**Finding the pressure that gives Cr2MoO9 (P4/mmm) a chosen lattice parameter c**

We look for the pressure at which the lattice parameter c of Cr2MoO9 (P4/mmm) reaches 10.855 Å within 0.008 Å, and answer this with AM05 calculations in SIESTA. Only the settings 0, 2.5, 5 and 10 GPa are open to calculation.

Our first run uses 0 GPa and returns 10.929 Å.

So far the result is too high, and pressure usually shortens the lattice parameters. The search therefore continues with 5 GPa and obtains 10.852 Å.

The result meets the target within the tolerance, and the search stops after two runs.